**Control of the volume per atom of ZnCdSn2O4 (P4mm) by pressure**

Using SevenNet 0.13.0 with SevenNet-0+D3(BJ), we search for the pressure that brings the volume per atom of ZnCdSn2O4 (P4mm) to 13.783 Å³ within 0.090 Å³. Calculations are available only at 0, 1.5, 3 and 6 GPa.

At 0 GPa, the result is 15.624 Å³.

With the value too high, the next step follows from physics: pressure lowers the volume per atom. Hence 3 GPa, giving 14.436 Å³.

From a straight line through the last two points, the target lies near 4.6 GPa. The run at 6 GPa, closest to it, yields 13.734 Å³.

This meets the target of 13.783 Å³ within tolerance, ending the search after three runs.